We want the strain along [001] under uniaxial stress at which the mean nearest-neighbour distance of Ti3PtSi4 (Pm) reaches 2.4564 Å, within 0.0007 Å. PBEsol calculations in VASP answer this. Our data set gives results at -2, -1, 0, +1 and +2 % only.

The first run, at −1 %, gives 2.4673 Å. This is above the target. We do not yet know the direction, so a second run at 0 % follows. It yields 2.4630 Å. We draw a straight line through the last two results. It hits the target near +1.5 %. We run at +2 %, the closest setting, and get 2.4567 Å. This is close enough. We end the search here.